For SnS2 (CdI2 type), the aim is a band gap of 2.189 eV within 0.010 eV, reached by varying the biaxial strain in the (0001) plane. The runs use G0W0@LDA in ABINIT. The crystal structures were relaxed beforehand with PBE+D3(BJ). Runs can be carried out at -1.5, -1, -0.5 and 0 %, and at no other setting.

The first run, at 0 %, gives 1.987 eV. The value from the first run, made at the end of the available range, is too low. The search accordingly moves to the settings that remain on one side, beginning with -1 %, which gives 2.134 eV.

Following a straight line through the two latest results leads to about -1.37 %. The nearest setting, -1.5 %, produces 2.183 eV. This value lies within the tolerance of the target, so the search stops here.